Matching the shear modulus to a target across crystals of four elements

The goal is a shear modulus of 35.4 GPa, to within 1.0 GPa, among 10 crystals of four elements. Candidates are calculated one after another with SevenNet-l3i5 in SevenNet.

Previous calculations provide the mean nearest-neighbour distance for each candidate, shown in the table.

\begin{tabular}{lr}
\hline
candidate & mean nearest-neighbour distance (Å) \\
\hline
Ba2CoNiSe4 (P4mm) & 2.636 \\
Mg3CdCo2Te6 (Pm) & 2.666 \\
Li2ZnCdF6 (R3) & 2.011 \\
AlInSbP (P-4m2) & 2.576 \\
LaLuAl2O6 (P2\_1/c) & 1.869 \\
Ca2ZnCdS4 (P4/mmm) & 2.774 \\
SrSc2HfGe2 (I4mm) & 2.925 \\
Co2Ni2Si3Ge (Pm) & 2.299 \\
Ga4In2As5P (Cm) & 2.485 \\
La2AlRuO6 (R-3) & 2.038 \\
\hline
\end{tabular}

Among crystals of four elements, a larger mean nearest-neighbour distance has mostly gone with a lower shear modulus in earlier results, and the search uses this.

1. First run: LaLuAl2O6, giving 53.9 GPa.
2. The result is above the target. We move to a larger mean nearest-neighbour distance and take Co2Ni2Si3Ge (2.299 Å), which gives 41.4 GPa.
3. Linear estimate: mean nearest-neighbour distance ≈ 2.505 Å. Closest remaining candidate: Ga4In2As5P, at 2.485 Å. Result: 29.7 GPa.

After three runs, the search ends without a match. The results so far and the search rule place the wanted mean nearest-neighbour distance between 2.299 Å and 2.485 Å, but none of the untried candidates falls in that range. The closest result was that of Ga4In2As5P, at 29.7 GPa.